# Finding the right effective electron mass among crystals of space group I-4

We want a crystal with an effective electron mass of 0.33 mₑ, within 0.02 mₑ, from a list of 14 crystals of space group I-4. Method: r2SCAN, program: VASP, one candidate per run. The table below gives the band gap of each candidate, taken from earlier calculations.

```
candidate   band gap (eV)
HfZn4SiO8            3.02
AlInCu2Te4           0.96
Be2SiGeP4            1.10
Al2CdSe4             2.66
ZnBeSn2As4           0.79
ZnAgPO4              2.13
ScHf2TaO8            4.21
Zn2GaPN4             2.88
ScZn2PN4             2.57
AlGa4As5             1.28
MgCdSi2As4           1.58
Al4SbAs2P            1.39
GaInHgSe4            1.21
ScAlIn2N4            2.07
```

Among crystals of space group I-4, a larger band gap mostly goes with a larger effective electron mass in earlier results. We use that to guide the choice.

1. First candidate: AlInCu2Te4, with an effective electron mass of 0.11 mₑ.
2. Below target. Next is Al4SbAs2P, with a larger band gap (1.39 eV). Result: 0.29 mₑ.
3. A straight line through the last two results puts the target at a band gap of about 1.49 eV. Of those left, MgCdSi2As4 (1.58 eV) is closest, and it gives 0.23 mₑ.
4. Not what the rule of thumb predicted: MgCdSi2As4 is further off. Band gap isn't everything here. On to the next. Since the value falls short, we try ZnAgPO4, whose band gap is larger at 2.13 eV. It gives 0.45 mₑ.
5. From a straight line through the last two results, we'd want a band gap near 1.83 eV. ScAlIn2N4 comes nearest (2.07 eV) and gives 0.32 mₑ.

So this crystal is the one the search was after. Done after five runs.